One of 9 crystals with the cubic Laves structure that contain platinum is to be identified whose density comes to 14.50 g/cm³, within 0.08 g/cm³. The candidates are calculated in turn with PBEsol in VASP 6.6.1.

The table below gives the known mean atomic mass of every candidate.

```json
[
  {"candidate": "NaPt2", "mean atomic mass (u)": 138},
  {"candidate": "YPt2", "mean atomic mass (u)": 160},
  {"candidate": "SrPt2", "mean atomic mass (u)": 159},
  {"candidate": "BaPt2", "mean atomic mass (u)": 176},
  {"candidate": "LaPt2", "mean atomic mass (u)": 176},
  {"candidate": "GdPt2", "mean atomic mass (u)": 182},
  {"candidate": "CaPt2", "mean atomic mass (u)": 143},
  {"candidate": "LiPt2", "mean atomic mass (u)": 132},
  {"candidate": "Cu2Pt", "mean atomic mass (u)": 107}
]
```

The selection relies on a trend found earlier for crystals with the cubic Laves structure that contain platinum: a higher mean atomic mass mostly accompanies a higher density.

Starting with LaPt2, one obtains 15.14 g/cm³. The value lies above the target. Choosing a lower mean atomic mass, the next candidate is YPt2 at 160 u, giving 14.55 g/cm³. This is the crystal that was looked for, and the search stops here.